Biaxial strain in the (001) plane as a control on the volume per atom of W7Mo (C2/m)

The task: find the biaxial strain in the (001) plane at which W7Mo (C2/m) has a volume per atom of 15.894 Å³, within 0.040 Å³. We calculate with PBEsol in the unnamed plane-wave code. We treat the settings as a discrete list: -2.4, -1.2, 0, +1.2 and +2.4 %. A run at any value outside this list is not possible.

Our first setting is 0 %. It gives 15.646 Å³.
The last value is too low, and stretching a crystal usually gives it more volume. So we step to +2.4 %, where the calculation returns 16.096 Å³.
We fit a straight line to the last two runs and read off about +1.3 %. The run at +1.2 %, nearest to that, gives 15.871 Å³.
With this value inside the tolerance, the search is complete after three runs.

Here are all the runs from this section, in the order we carried them out.

| strain (%) | volume per atom (Å³) |
|---|---|
| 0 | 15.646 |
| 2.4 | 16.096 |
| 1.2 | 15.871 |